Using r2SCAN in VASP 6.6.1, we calculated the band gap of one candidate at a time, looking among 12 crystals of space group Cm for a value of 2.40 eV within 0.10 eV. Before these calculations, the crystal structures had been relaxed with PBEsol. The known mean atomic mass of each candidate is given below.

```
candidate	mean atomic mass (u)
TaNb3O10	44.3
Mg3HgO4	42.2
In7As3P4	82.3
Si3GeC4	25.6
Al5GaSb6	77.9
ScBiO3	60.4
YSc3Si6N8O6	25.0
SnGeSiC	57.9
Al3InAs3N	54.3
Al6Pt6W	116.6
TiCrCO	32.0
NbSiSnC	62.9
```

The choice was guided by earlier results for crystals of space group Cm: among them, a higher mean atomic mass mostly came with a smaller band gap.

Starting with Al6Pt6W, we found a band gap of 0.00 eV.

Since the value was below the target, the search moved to a lower mean atomic mass with ScBiO3, at 60.4 u, which gave 2.42 eV.

For ScBiO3, the calculation gave 2.42 eV, which met the target of 2.40 eV.